For CeCo2Si2 (I4/mmm), we look for the biaxial strain in the (001) plane that brings the density to 7.224 g/cm³, within 0.010 g/cm³. Each setting is calculated with PBEsol, using the unnamed code. The calculations are limited to -2, -1, 0, +1 and +2 %, and no other settings are possible.

Starting at 0 %, the value comes out as 7.120 g/cm³. So far the result is too low. From physics we know that stretching a crystal usually lowers its density. Following that, the next run is at -1 %, which gives 7.190 g/cm³. Not far enough yet. The next setting, -2 %, lies further in the same direction and gives 7.259 g/cm³. Settings -2 % and -1 % are neighbours, and their results bracket 7.224 g/cm³. Neither is close enough. The nearest result comes from -1 % (7.190 g/cm³). Linear interpolation puts the target near -1.5 %.